The task is to determine at which pressure the lattice parameter a of TeSO6 (R-3) comes to 4.564 Å within 0.003 Å. Each run is an LDA calculation in GPAW. We are restricted to the settings 0, 1.5, 3 and 4.5 GPa, and no other runs can be performed.

At 0 GPa, the starting point, the result is 4.585 Å. So far the value is too high. Since pressure usually shortens the lattice parameters, the next setting should lie on the side that corrects this, and we therefore try 3 GPa, which gives 4.546 Å. Drawing a straight line through the last two results, we expect the target near 1.6 GPa. We therefore run at 1.5 GPa, the closest setting available, and obtain 4.565 Å. The result lies within the tolerance, and the search for 4.564 Å is complete after three runs.

All of the runs described above appear in the following table, kept in their original order.

| pressure (GPa) | a (Å) |
|---|---|
| 0 | 4.585 |
| 3 | 4.546 |
| 1.5 | 4.565 |